## Biaxial strain in the (010) plane as a control on the volume per atom of MnGaFeAs (P2_1)

Using PET-OMat-S in UPET, we searched for the biaxial strain in the (010) plane giving a volume per atom of 13.601 Å³ for MnGaFeAs (P2_1), to within 0.020 Å³. The search was limited to the settings for which runs were possible, namely 0, +0.75, +1.5 and +2.25 %.

We started at 0 %, which gave 13.335 Å³.
So far the value had been too low. As stretching a crystal usually gives it more volume, the search continued at +1.5 %, where the result was 13.608 Å³.
This met the target of 13.601 Å³ within the tolerance after two runs in total.